**Adjustment of biaxial strain in the (0001) plane toward a set volume per atom for InCuAg2 (P3m1)**

The volume per atom of InCuAg2 (P3m1) was to be brought to 17.21 Å³, within 0.03 Å³, by choosing the biaxial strain in the (0001) plane. Each run used PBEsol in GPAW 26.7.0. Runs were possible only at -1.5, -0.75, 0, +0.75 and +1.5 %.

At −0.75 %, the first run gave 16.82 Å³. The value so far was too low. Since stretching a crystal usually gives it more volume, the next run used +0.75 %, which gave 17.06 Å³.

A linear estimate from the last two runs put the target near +1.69 %. The run at +1.5 %, the closest setting available, gave 17.20 Å³. The tolerance was met at this point, and the search for 17.21 Å³ was complete.